To find the pressure at which Si3Ge5 (P3m1) has a volume per atom of 21.83 Å³ within 0.03 Å³, runs at several settings are calculated with TPSS in VASP 6.6.1. Calculations are available only at 0, 0.5, 1, 1.5 and 2 GPa.

Starting at 0 GPa, the result is 22.26 Å³. So far the value is too high. It is known that pressure lowers the volume per atom, and this points to 0.5 GPa as the next setting. The calculation there gives 22.11 Å³. A linear estimate from the two latest runs gives about 1.43 GPa. Running at 1.5 GPa, the closest available setting, yields 21.83 Å³. Since the value is now within the tolerance, no further runs are needed. The search took three runs in all.